# Finding the strain along [100] under uniaxial stress at which Sc5AlN6 (C2/m) has a desired mean nearest-neighbour distance

To establish the strain along [100] under uniaxial stress at which the mean nearest-neighbour distance of Sc5AlN6 (C2/m) equaled 2.1907 Å to within 0.0007 Å, a series of PBE calculations was run in VASP 6.6.1. Only the settings -1, -0.5, 0, +0.5 and +1 % were available for the calculations.

A first calculation was performed at 0 % and yielded 2.1887 Å. The result was too low, so the next setting was taken on the side indicated by the relation that stretching a crystal usually moves its atoms apart. +1 % was then calculated, giving 2.1935 Å. Drawing a straight line through the last two points gave an estimate of about +0.42 %. The nearest available setting was +0.5 %, which gave 2.1923 Å. Between 0 % and +0.5 %, two adjacent settings, the result crossed the target of 2.1907 Å without either value falling within the tolerance. The nearest result, 2.1923 Å, was obtained with +0.5 %. By linear interpolation, the target corresponded to about +0.28 %.